Here we search among 11 crystals that contain manganese for one with an effective hole mass of 1.24 mₑ, within 0.10 mₑ. Each candidate is calculated in turn with PBEsol in the unnamed code. From earlier calculations, the band gap of each candidate is already known, and the table below lists these values.

| candidate | structure | band gap (eV) |
|---|---|---|
| MnCd3S4 | Pmm2 | 0.881 |
| LiMn2FeO6 | R3 | 0.667 |
| ZrMnIrSi | F-43m | 0.565 |
| MnZnAl4Te8 | C2 | 0.444 |
| La2MnCdO6 | R-3 | 1.853 |
| Zr3Mn3Ir3SiGe2 | Imm2 | 0.404 |
| MnCd3Se4 | Pmm2 | 0.556 |
| Sr2MnPbO6 | P-3m1 | 0.363 |
| MnSe | R-3m | 0.314 |
| Zr3Mn3Ir3Si2Ge | Imm2 | 0.483 |
| SrMnTeO6 | P312 | 1.132 |

Within crystals that contain manganese, earlier results show the band gaps and effective hole masses mostly rising together, with a larger band gap usually meaning a larger effective hole mass. This is what guides our choice. Our first choice is SrMnTeO6. Its effective hole mass is 3.69 mₑ. That is too high, so next comes a crystal with a smaller band gap: Sr2MnPbO6, whose band gap is 0.363 eV. It gives 2.68 mₑ. Too high, so we move to a smaller band gap and try MnSe (0.314 eV). Its result is 0.18 mₑ. No untried candidate has a band gap between 0.314 eV and 0.363 eV, which is where the results so far and the search rule place the wanted crystal. The search therefore closes here, after three runs, with MnSe's 0.18 mₑ as the closest result.